Search among sheets that contain oxygen by ionisation energy

Calculations with HSE06@PBE in GPAW 26.7.0, done for one candidate at a time, are used to find which of 12 sheets that contain oxygen has an ionisation energy of 5.0 eV, within 0.2 eV. With r2SCAN+D3(BJ), the crystal structures had been relaxed prior to the calculations reported here.

Listed below is the band gap for each candidate, as found in earlier calculations.

```
candidate          form  band gap (eV)
CdH2O2         3 layers           3.52
LuBiS2O        2 layers           0.92
Bi2BrClO2      2 layers           3.33
NbI2O          2 layers           1.68
LiHO           3 layers           5.53
As2O3          3 layers           4.84
SbPO4      single layer           5.93
Mg2H2O3        2 layers           4.31
TeSeO6     single layer           4.45
SnO2       single layer           4.42
Sb2S2O     single layer           2.74
Hg4TeSO8   single layer           3.72
```

Earlier results for sheets that contain oxygen show that those with a larger band gap mostly also have a higher ionisation energy. This guides the choice of candidates.

Starting with LiHO, the calculation gives 6.4 eV. Too high. Moving to a smaller band gap, the next choice is SnO2 (4.42 eV), which yields 9.7 eV. Contrary to the rule of thumb, the result for SnO2 is further from the target. The band gap alone does not settle the matter, and the search proceeds. For NbI2O, chosen for its smaller band gap of 1.68 eV after a result that was too high, the calculation gives 5.5 eV. Next is LuBiS2O, with a band gap of 0.92 eV, closest among the remaining candidates to the estimate of 1.35 eV from a straight line through the last two results. It gives 5.0 eV. This is the crystal that was looked for, and the search ends here.